Using PBE+D3(BJ) in VASP, the volume per atom was computed candidate by candidate to find, among 13 crystals of space group P4mm, one at 17.164 Å³ within 0.400 Å³.

For all candidates, the mean atomic mass was available beforehand and is listed below.

| candidate | mean atomic mass (u) |
|---|---|
| MgCuO2 | 29.96 |
| ZnCu3O4 | 40.00 |
| ZnCu2SnO4 | 46.90 |
| Zn2Cd3Sn3O8 | 59.51 |
| ZnPb3O4 | 93.87 |
| ZnSn5O6 | 62.91 |
| LiNbSb2O6 | 43.94 |
| ScCuI2F2 | 66.72 |
| CaSnO2 | 47.70 |
| AgAsO2 | 53.70 |
| Fe4TeS3 | 55.89 |
| LuScCl2O2 | 53.80 |
| Al2SbAs | 62.66 |

For crystals of space group P4mm, earlier results indicated that the volume per atom was mostly larger when the mean atomic mass was higher. The choice of candidates followed this trend. First, 21.302 Å³ was obtained for ScCuI2F2. As the result was too high, CaSnO2 followed, with a lower mean atomic mass of 47.70 u. It gave 17.129 Å³. The result met the target of 17.164 Å³ within the tolerance, and this crystal was taken as the one sought.